Goal: find the pressure at which the mean nearest-neighbour distance of Al2Ni2CuPt (P-4m2) reaches 2.3636 Å, within 0.0050 Å. Calculations with LDA in SIESTA. We can compute at 0, 5, 10 and 20 GPa, and at no setting in between.

Run 1: 20 GPa, result 2.2965 Å.

Current result: too low. Because pressure usually brings the atoms closer together, 5 GPa is the setting to try next. The run gives 2.3657 Å.

Close enough to the target of 2.3636 Å. Search finished.

For exactly 2.3636 Å, interpolation gives about 5.46 GPa.